Among 11 films with (010) faces that contain tungsten, a crystal is sought whose surface energy is 2.804 J/m², to within 0.030 J/m². For this purpose the surface energy is calculated candidate by candidate with PET-OMAD-S using UPET.

From earlier calculations, the mean nearest-neighbour distance is known for each of the candidates. The table below gives these values.

```
candidate       crystal structure    film  mean nearest-neighbour distance (Å)
NbW(010)                     Cmme   9.1 Å                                2.715
ZrWSi2(010)                Pmc2_1  10.0 Å                                2.505
TiW2(010)                    Cmmm   6.7 Å                                2.667
TiW7(010)                    Cmmm   4.5 Å                                2.598
TaW(010)                     Cmmm   6.9 Å                                2.722
WP2(010)                   Cmc2_1  11.2 Å                                2.274
WMo3Si8(010)                 Immm  11.8 Å                                2.550
Nb2WMo(010)                  Cmm2   4.6 Å                                2.619
TaWMo(010)                   Fmm2   6.9 Å                                2.701
NbWSi2Ge2(010)                 Cm   6.6 Å                                2.582
Ta2WMoSi8(010)               Cmm2   4.0 Å                                2.543
```

The selection makes use of the observation, from earlier results for films with (010) faces that contain tungsten, that a larger mean nearest-neighbour distance is mostly accompanied by a higher surface energy. The first candidate is TaWMo(010), for which a surface energy of 3.063 J/m² is obtained. This result is too high, so a crystal with a smaller mean nearest-neighbour distance is taken next: Nb2WMo(010), with a mean nearest-neighbour distance of 2.619 Å. It gives 2.638 J/m². A straight line through the last two points meets the target at a mean nearest-neighbour distance of about 2.651 Å. The candidate nearest to this among those left is TiW2(010) (2.667 Å), which gives 2.778 J/m². The result lies within the tolerance of the target, so this is the crystal that was looked for, and the search is concluded after three runs.